At which shear strain between [110] and [001] does the band gap of ZnTe (zinc blende) reach 1.75 eV, within 0.01 eV? Calculations with r2SCAN in the unnamed plane-wave code answer this. No settings other than 0, +1.2, +2.4 and +3.6 % are available for runs.

Starting at 0 % gives 1.79 eV. Run one, at the limit of the range, gave too high a value, which leaves the settings on one side. Of these, +2.4 % is next and yields 1.71 eV.

A straight line through the last two runs reaches the target at about +1.2 %. The nearest available setting, +1.2 %, gives 1.75 eV. That is close enough to the target, so the search stops here.